## Selecting from films that contain sulfur by band gap

Our task is to find, among 13 films that contain sulfur, a crystal with a band gap of 1.756 eV, within 0.080 eV. Each candidate is calculated in turn with PBE, using Quantum ESPRESSO 7.5.

The table below gives the mean nearest-neighbour distance of every candidate, taken from earlier calculations.

```
candidate,crystal structure,film,mean nearest-neighbour distance (Å)
Pb3SeS2(100),Imm2,4.3 Å,2.7859
BeS(110),zinc blende,15.5 Å,2.0816
MgZnSeS(11-20),P3m1,4.1 Å,2.3352
Cd2SeS(11-20),P3m1,4.3 Å,2.5159
Cd2TeS(110),–,"9 Å, S at the surface",2.6149
LaSO(110),Cmce,10.9 Å,2.2312
PbSnS2(110),Pmc2_1,14.8 Å,2.6606
Zn2Hg2SeS3(11-20),P3m1,10.2 Å,2.4016
Zn2CdHgS4(11-20),P3m1,6.0 Å,2.3728
CdHgS2(100),Pmn2_1,8.5 Å,2.5106
Hf2S(10-10),P6_3/mmc,8.8 Å,2.5792
Pb6SeS5(110),P2/m,11.1 Å,2.7854
LaCuSO(100),P4/nmm,8.0 Å,2.2756
```

Within films that contain sulfur, earlier results show that a smaller band gap is mostly found together with a larger mean nearest-neighbour distance, and we let this guide the choice.

Our first choice is Cd2TeS(110), for which we obtain 0.965 eV.

Since the value is too low, the search turns to a smaller mean nearest-neighbour distance, choosing Zn2Hg2SeS3(11-20) (2.4016 Å). It gives 1.152 eV.

As the last result is too low, we pick LaSO(110), whose mean nearest-neighbour distance of 2.2312 Å is smaller, and find 1.799 eV.

Since this is within the tolerance of the target, this crystal is the one we were looking for.